## Screening crystals that contain lithium for a target band gap

The question addressed is which of 13 crystals that contain lithium reaches a band gap of 1.632 eV, within 0.100 eV. The band gap is obtained candidate by candidate from PBEsol calculations in VASP. The table below lists the formation energy of the candidates, taken from earlier calculations.

<table>
<tr><th>candidate</th><th>formation energy (eV/atom)</th></tr>
<tr><td>LiCdP (half-Heusler)</td><td>-0.4676</td></tr>
<tr><td>Cs3LiBr4 (Pm-3m)</td><td>-1.6912</td></tr>
<tr><td>LiInSe2 (Pna2_1)</td><td>-0.8388</td></tr>
<tr><td>Li2VBiS6 (R-3)</td><td>-0.5002</td></tr>
<tr><td>Li6Si2SnF18 (P3)</td><td>-3.0255</td></tr>
<tr><td>NaLi2Sb (Heusler)</td><td>-0.5891</td></tr>
<tr><td>Li4MoO4 (I4/m)</td><td>-1.9489</td></tr>
<tr><td>Li3Co2AuO6 (C2/m)</td><td>-1.2761</td></tr>
<tr><td>LiCu4Sb2P (P4/mmm)</td><td>-0.0088</td></tr>
<tr><td>Li4Mg4Bi3As (P-43m)</td><td>-0.4931</td></tr>
<tr><td>LiLuCu2 (Heusler)</td><td>-0.0604</td></tr>
<tr><td>Li2Sc2Te3Se (R3m)</td><td>-0.9868</td></tr>
<tr><td>LiSb2 (Cmcm)</td><td>-0.2115</td></tr>
</table>

For crystals that contain lithium, earlier results indicate that the band gap is mostly smaller where the formation energy is higher. This trend is used to choose the next candidate. The first calculation, for Li6Si2SnF18, gives 5.957 eV. The value is above the target. A higher formation energy is therefore sought, and LiInSe2 (-0.8388 eV/atom) is calculated next, giving 1.653 eV. This crystal therefore meets the target of 1.632 eV, and the search concludes after two runs.